Tuning the volume per atom of Y2GeO5 (C2/c) by biaxial strain in the (100) plane

We want to find the biaxial strain in the (100) plane at which the volume per atom of Y2GeO5 (C2/c) reaches 14.34 Å³, within 0.05 Å³. To answer this, we run calculations with PBEsol in VASP 6.6.1. Only the settings -2.4, -1.2, 0, +1.2 and +2.4 % are open to us for calculations.

We begin with a run at 0 %, which gives 13.92 Å³. The current value is too low, and stretching a crystal usually gives it more volume. The next setting is therefore +2.4 %. It returns 14.37 Å³. This meets the target of 14.34 Å³ within the tolerance, and the search finishes after two runs. Interpolation between the runs places the exact value of 14.34 Å³ at about +2.24 %.